This search goes through 10 crystals of space group R-3c looking for a minimum direct gap of 3.4 eV, within 0.2 eV. We run PBE in GPAW on one candidate at a time. For the geometry, we relied on structures relaxed earlier with r2SCAN. The mean atomic mass is already known for every candidate and is listed below.

| candidate | mean atomic mass (u) |
|---|---|
| NaNO3 | 17.0 |
| AgNO3 | 34.0 |
| CaCO3 | 20.0 |
| TaAgO3 | 67.4 |
| ZnCS3 | 34.7 |
| ZnCO3 | 25.1 |
| NbCuO3 | 40.9 |
| CdCO3 | 34.5 |
| LiNO3 | 13.8 |
| CdSe3C | 72.3 |

For crystals of space group R-3c, past results suggest that a smaller minimum direct gap usually comes with a higher mean atomic mass. We pick candidates with that in mind.

1. Starting with ZnCS3, we get a minimum direct gap of 1.1 eV.
2. That is too low, so we moved to a crystal with a lower mean atomic mass: LiNO3, at 13.8 u. It gives 3.5 eV.

This is the one we were looking for, found after two runs.